Question: at which biaxial strain in the (110) plane does the volume per atom of TiRu (CsCl type) reach 14.614 Å³, within 0.020 Å³? I answer it with PBEsol calculations in the unnamed code. Runs are possible at 0, +1, +2 and +3 % only, so I have to work with those points.

The first setting I try is 0 %. Result: 14.133 Å³.

The value so far is too low. Since stretching a crystal usually gives it more volume, I moved to +2 %, which gives 14.456 Å³.

A straight line through the last two runs reaches the target at about +3.0 %. The nearest available setting is +3 %, which gives 14.618 Å³.

Close enough to 14.614 Å³. I stop the search after three runs.